### Selecting one of the crystals that contain aluminium by its effective electron mass

An effective electron mass of 0.084 mₑ, within 0.010 mₑ, is sought among 11 crystals that contain aluminium. Candidates are calculated one after another with r2SCAN+D3(BJ) in GPAW. All structures were first relaxed with r2SCAN. The values were then calculated on these structures. Earlier calculations provide the band gap of all candidates. They are collected in the table below.

| candidate | structure | band gap (eV) |
|---|---|---|
| Al2Ga4As3P3 | P3m1 | 1.3 |
| Al3GaSbAs3 | Amm2 | 0.5 |
| Al2SbAs | P3m1 | 0.9 |
| AlGa5N6 | R3 | 2.9 |
| AlGaIn2Sb4 | Cm | 0.4 |
| Al4As3P | Pmm2 | 1.7 |
| AlAuSe2 | I-42d | 0.6 |
| AlGaIn2As4 | Cm | 0.7 |
| AlGa2In3P6 | Cm | 1.4 |
| Zn2Al3InO8 | R-3m | 3.5 |
| AlGaIn2P4 | Cm | 1.7 |

Among crystals that contain aluminium, a larger band gap mostly goes with a larger effective electron mass, according to earlier results. The search made use of this. The first candidate is AlGaIn2P4. Its effective electron mass is 0.145 mₑ. The result is too high. The next crystal, Al2SbAs, has a smaller band gap of 0.9 eV. It yields 0.170 mₑ. The result for Al2SbAs moved away from the target. This goes against the rule of thumb. The band gap is not all that counts. The search continues. To come down, the search turns to a smaller band gap: AlGaIn2Sb4 (band gap 0.4 eV) yields 0.033 mₑ. A straight line through the two latest results points to a band gap near 0.6 eV. AlAuSe2 has a band gap of 0.6 eV, the closest among those left. The result is 0.095 mₑ. The result is above the target. So the next candidate has a smaller band gap: Al3GaSbAs3, at 0.5 eV. It gives 0.091 mₑ. This crystal is the one sought. The search needed five runs in total.